## Finding the share of Ta replaced by Nb at which TaGe2 (P6_222) reaches a given volume per atom

At which share of Ta replaced by Nb does the volume per atom of TaGe2 (P6_222) reach 16.065 Å³, within 0.005 Å³? r2SCAN calculations in VASP answer this. Calculations are available only at the following settings: 0, 33.3, 66.7 and 100 %.

Starting at 100 %, the value comes out as 16.133 Å³. Because the first setting lay at the limit of the range and the value came out too high, only one side is left to search. The run at 66.7 % gives 16.098 Å³.

The last two runs, joined by a straight line, meet the target at about 35 %. The run at 33.3 %, the nearest available, gives 16.066 Å³. This meets the target of 16.065 Å³: 33.3 % gives 16.066 Å³, after three runs.